Using the unnamed code with r2SCAN, I determine which of 11 crystals of space group R3m has a mean nearest-neighbour distance of 2.04 Å, to within 0.02 Å, by calculating one candidate after another. Known beforehand is the mean atomic mass of each candidate, as listed here:

```
candidate	mean atomic mass (u)
FeCo3Ni3	58
HfAgS2	88
Ga7Sb6P	89
TiTa2NbN4	70
HfTaC	124
Hg5Te2S3	135
Al3InSb3As	79
Al3Ga4Sb7	87
Pb4TeSe3	149
ZnSnN2	53
GaN	42
```

I guide the choice by a trend seen in earlier results for crystals of space group R3m: those with a higher mean atomic mass mostly have a larger mean nearest-neighbour distance. I start with TiTa2NbN4. Its mean nearest-neighbour distance comes out as 2.16 Å. The value is above the target. I move to FeCo3Ni3, whose mean atomic mass is lower (58 u), and obtain 2.46 Å. With FeCo3Ni3, the value moved away from the target. This shows that the mean atomic mass is not the only thing that counts. I continue. Since the result exceeds the target, I choose GaN, with a lower mean atomic mass of 42 u. It yields 1.95 Å. I estimate with a straight line through the last two results that the target lies at a mean atomic mass of about 45 u. The nearest remaining candidate, ZnSnN2 (53 u), gives 2.04 Å. The result is close enough to 2.04 Å, so this crystal is my answer.